**ZrTeSe (single layer): adjusting biaxial strain in its plane to reach a chosen film height**

Goal: find the biaxial strain in its plane at which the film height of ZrTeSe (single layer) reaches 3.31 Å, within 0.01 Å. We run LDA calculations in CP2K. The setup allows runs at -2, -1, 0, +1 and +2 % and at no other settings.

We start at 0 % and get 3.35 Å.

Above target, direction unknown. Second run at +1 %: 3.31 Å.

That lies close enough to 3.31 Å, and the search ends after two runs.